# Screening of crystals of three elements for a target mean nearest-neighbour distance

This section describes a search among 13 crystals of three elements for a mean nearest-neighbour distance of 2.5470 Å (tolerance 0.0500 Å). Candidates were calculated sequentially with LDA in SIESTA. For all candidates, the mean atomic mass is available beforehand, as listed below.

| candidate | structure | mean atomic mass (u) |
|---|---|---|
| Sn4Te3Se | R-3m | 117 |
| Fe2NiPt | P2/m | 91 |
| Na5LiTe6 | P-62m | 74 |
| Ga2PbO4 | Ama2 | 59 |
| HfSn3Se8 | P-3m1 | 97 |
| AlGaS3 | Cm | 39 |
| LiGa2Ni | Heusler | 51 |
| Ag2PtH2 | Immm | 83 |
| ZrSn3S8 | P2/m | 59 |
| W4Te7Se | Pm | 142 |
| PdTeSe | P3m1 | 104 |
| Sc3GaN4 | P4/mmm | 33 |
| NiPtSi2 | Pmc2_1 | 77 |

Earlier results for crystals of three elements show that those with a higher mean atomic mass mostly have a larger mean nearest-neighbour distance, and this trend was used to guide the choice of candidates. We began with Sc3GaN4, obtaining a mean nearest-neighbour distance of 2.1590 Å. Since the result is too low, a candidate with a higher mean atomic mass was selected, namely Ga2PbO4 (59 u), which gives 1.9072 Å. That Ga2PbO4 lies further from the target than expected shows that the mean atomic mass is not all that matters. Being below the target, this result points to a higher mean atomic mass. Sn4Te3Se, with 117 u, was therefore calculated next and gives 3.0801 Å. A straight line through the last two results puts the target at a mean atomic mass of about 91 u. Of the remaining candidates, Fe2NiPt comes closest (91 u), and it gives 2.5315 Å. The search thus ends with this crystal, whose value agrees with the target of 2.5470 Å within the tolerance.